**Finding a target density among crystals that contain tantalum**

To find a crystal with a density of 7.6 g/cm³, within 0.1 g/cm³, candidates from a set of 14 crystals that contain tantalum are calculated one by one. The calculations use PBE+D3(BJ) in VASP.

The table below lists the mean atomic mass of each candidate, which was known before the search began.

```
candidate    structure  mean atomic mass (u)
TaWSe2S2         P-3m1                    98
TaWSe3S           P3m1                   106
TaMoS4           P-3m1                    68
Ta2PdSe6          C2/m                   105
Ta3MoSe3S5          Cm                    86
Ta2Mo2TeSe7         Pm                   103
Ta2O5             Cmcm                    63
TaVW2O11           R3m                    52
TaNb3Te8          P2/m                   123
TaMoSe3S          P3m1                    91
TaPt3Se8          P2/m                   116
TaMo3Se4S4        P3m1                    76
HfTaVSe6          P3m1                    98
YTaBr4Cl4           P2                    73
```

Within crystals that contain tantalum, previous results show a link between the two properties: a higher mean atomic mass mostly means a higher density. The next candidate is chosen with this in mind.

1. First, TaMoS4 is calculated. Its density is 6.2 g/cm³.
2. The last result is too low, so a crystal with a higher mean atomic mass is next: TaMoSe3S, whose mean atomic mass is 91 u. It gives 7.6 g/cm³.

It matches the target of 7.6 g/cm³, so the search ends here.